Using PBEsol in GPAW, candidates among 10 films with (100) faces are calculated one by one until one has an ionisation energy within 0.2 eV of 8.0 eV.

The mean nearest-neighbour distance of each candidate is known from earlier calculations:

| candidate | crystal structure | film | mean nearest-neighbour distance (Å) |
|---|---|---|---|
| Y2TeO2(100) | I4/mmm | 7.8 Å | 2.32 |
| LiBeAs(100) | P4/nmm | 3.7 Å | 2.29 |
| Sr2TiSnO6(100) | I4/m | 11.2 Å | 2.05 |
| Rb2CdCl4(100) | I4/mmm | 5.2 Å | 2.74 |
| TiO2(100) | P4_2/mnm | 4.6 Å | 1.82 |
| ScBSe3(100) | I-4m2 | 3.6 Å | 2.15 |
| HfSnO4(100) | Cmmm | 10.2 Å | 2.02 |
| Al3AsP2(100) | Imm2 | 7.8 Å | 2.36 |
| RbGeCl3(100) | P2_1/m | 5.5 Å | 2.51 |
| Sr4BiSb(100) | I4mm | 5.0 Å | 3.28 |

Earlier results for films with (100) faces show that those with a larger mean nearest-neighbour distance mostly have a lower ionisation energy. This guides the choice of the next candidate.

1. For HfSnO4(100), the first candidate, the calculation gives 7.4 eV.
2. Since the value is too low, the search moves to a smaller mean nearest-neighbour distance. The choice is TiO2(100) (1.82 Å), which gives 8.0 eV.

This is the crystal that was looked for, so the search ends here.